Using PBE in VASP, we calculate the formation energy of 11 crystals that contain titanium one by one until we find a value within 0.0900 eV/atom of -1.5447 eV/atom.

From earlier calculations, the mean nearest-neighbour distance of each candidate is already known:

```
candidate          mean nearest-neighbour distance (Å)
TiWMo2Si8 (I-4m2)                               2.6268
TiNb2VO8 (C2/m)                                 2.0015
HfTi4N5 (Immm)                                  2.1328
TiTe (rock salt)                                2.8526
Ti8Si5Ge3 (Cm)                                  2.5359
TiSiSnC (P3m1)                                  2.1051
TiBrCl (P4/nmm)                                 2.7914
Zr2TiWSi8 (C222)                                2.5815
HfTi2NbN4 (Pmm2)                                2.1484
Ti2Ga (P6_3/mmc)                                2.6539
ZrTi3O8 (P3m1)                                  1.8277
```

For crystals that contain titanium, previous results indicate that the formation energy mostly rises with the mean nearest-neighbour distance: a larger mean nearest-neighbour distance tends to mean a higher formation energy. The choice of candidate follows this trend.

First up is TiTe, with a calculated formation energy of -0.3351 eV/atom.

To bring the value down toward the target, we try a smaller mean nearest-neighbour distance. Ti8Si5Ge3, at 2.5359 Å, gives -0.5642 eV/atom.

Too high. We move to a crystal with a smaller mean nearest-neighbour distance, namely HfTi2NbN4 (2.1484 Å), which gives -1.5553 eV/atom.

This crystal falls within the tolerance of the target, so the search ends with it.